Finding a crystal with a required bulk modulus among crystals of space group R-3m that contain fluorine

We wish to identify which of 8 crystals of space group R-3m that contain fluorine comes within 0.4 GPa of a bulk modulus of 63.9 GPa. Each candidate is calculated separately in the unnamed code with PBEsol. Before we begin, it is helpful to see the formation energy of each candidate. The values in the table come from earlier calculations.

| candidate | formation energy (eV/atom) |
|---|---|
| KYF4 | -3.715 |
| RePbF6 | -2.121 |
| La2YH6F3 | -1.664 |
| BaSrMn2F12 | -3.025 |
| BaReF6 | -2.783 |
| SrNiF6 | -2.447 |
| LaY2H6F3 | -1.683 |
| Ba2CuO2F | -2.400 |

For crystals of space group R-3m that contain fluorine, earlier results suggest a simple rule: where the formation energy is higher, the bulk modulus is mostly higher as well. We let this rule guide the search.

To begin with, we calculate KYF4 and find a bulk modulus of 53.3 GPa. We are below the target, so we look for a higher formation energy. The choice falls on SrNiF6, with -2.447 eV/atom, which gives 59.4 GPa. The result falls short of the target. Following the rule of thumb, we move to a higher formation energy and calculate RePbF6, whose formation energy is -2.121 eV/atom. The result is 64.2 GPa. Its value matches the target of 63.9 GPa within the tolerance, so this crystal is the one we sought.